**Finding the biaxial strain in the (110) plane at which C (Ia-3) reaches a wanted volume per atom**

For C (Ia-3), we ask which biaxial strain in the (110) plane gives a volume per atom of 5.8 Å³, with a tolerance of 0.1 Å³, and answer it with PBEsol runs in VASP. Runs can be performed at -2.4, -1.2, 0, +1.2 and +2.4 %, but not at any intermediate setting.

Starting at -2.4 %, we obtain 5.3 Å³. Given that stretching a crystal usually gives it more volume, we step from a result that is too low to 0 %. There we find 5.5 Å³.

The last two runs suggest, on a straight line, a setting of about +3.6 %. We use +2.4 % and get 5.8 Å³. That result meets the target of 5.8 Å³ within the tolerance, and we stop after three runs.